# Finding the pressure that gives CsPb2Cl5 (I4/mcm) a chosen lattice parameter a

At which pressure does the lattice parameter a of CsPb2Cl5 (I4/mcm) come to 7.9481 Å, within 0.0070 Å? The following runs with PBEsol in GPAW 26.7.0 settle this. Runs are limited to 0, 1, 2 and 3 GPa, and no other setting can be chosen.

The first run, at 0 GPa, gives 8.0051 Å.

The current value is too high. Since pressure usually shortens the lattice parameters, the next setting has to lie on the side that corrects this, which is 2 GPa. It gives 7.9004 Å.

Drawing a straight line through the last two results, we expect the target near 1.1 GPa. We run the closest available setting, 1 GPa, and get 7.9482 Å.

That is close enough to 7.9481 Å to fall within the tolerance, and the search stops after three runs.